Which pressure brings the linear thermal expansion coefficient at 300 K of AgBr (rock salt) to 21.5 ×10⁻⁶/K, within 0.5 ×10⁻⁶/K? PBEsol calculations in Quantum ESPRESSO 7.5 give the answer. We can run at 2, 4, 6 and 8 GPa only.

The first run, at 8 GPa, gives 12.5 ×10⁻⁶/K. The opening run took the outermost setting and fell short of the target. This leaves a single direction open. Moving to 4 GPa gives 17.1 ×10⁻⁶/K.

Moving further in the same direction, to 2 GPa, gives 21.7 ×10⁻⁶/K. That meets the target: at 2 GPa, the result is 21.7 ×10⁻⁶/K, after three runs. Exactly 21.5 ×10⁻⁶/K would lie at about 2.09 GPa, interpolated between runs.